Problem: find one of 9 crystals of space group P4/mmm with a formation energy of −0.45 eV/atom, allowing 0.07 eV/atom. Calculations use PBE in GPAW 26.7.0, one candidate at a time. Values of mean nearest-neighbour distance for the candidates, known from earlier calculations, are given in the table.

| candidate | mean nearest-neighbour distance (Å) |
|---|---|
| BaSiSO2 | 2.24 |
| YMn2Ge2C | 2.25 |
| Mg2SeS | 2.68 |
| Al3Co2Ir | 2.51 |
| Ca2CuSbO4 | 2.20 |
| TiAl | 2.82 |
| In2BrCl | 3.37 |
| Mn2ZnCd | 2.70 |
| ZnSnTe2 | 3.22 |

The choice is guided by a trend seen in earlier results for crystals of space group P4/mmm: a larger mean nearest-neighbour distance mostly comes with a higher formation energy.

The first candidate is BaSiSO2. Its formation energy comes out as −1.58 eV/atom. This is too low, so a crystal with a larger mean nearest-neighbour distance is tried next: TiAl, whose mean nearest-neighbour distance is 2.82 Å. It gives −0.41 eV/atom. This is the required crystal. The search took two runs.